**Finding the right strain along [001] under uniaxial stress for a target density of Nb2O5 (C2/m)**

The question here: at what strain along [001] under uniaxial stress does the density of Nb2O5 (C2/m) reach 4.543 g/cm³, within 0.005 g/cm³? We answer it with LDA calculations in VASP. Keep in mind that the runs are limited to -1.2, 0, +1.2 and +2.4 %.

We start at +1.2 % and get 4.482 g/cm³. So far the result is too low. We know that stretching a crystal usually lowers its density. That points us to 0 %, and this run gives 4.514 g/cm³. Going by a straight line through the two latest runs, the target sits at about −1.1 %. We run at −1.2 % and obtain 4.546 g/cm³. That meets the target, so we stop after three runs.